Search over pressure for a target lattice parameter c of CaMgMn2Bi4 (Pmm2)

The aim was to find the pressure at which the lattice parameter c of CaMgMn2Bi4 (Pmm2) reached 9.6822 Å, within 0.0500 Å. This was determined by calculations with PET-OMat-S in UPET. The calculations were restricted to 0, 2, 4 and 6 GPa, and no other settings were available.

A first calculation was carried out at 6 GPa and gave 9.2048 Å.

The current value was too low, and because pressure usually shortens the lattice parameters, the search turned to the side this implied. At 4 GPa the result was 9.7043 Å.

This value satisfied the tolerance set for the target, and the search finished after two runs in total.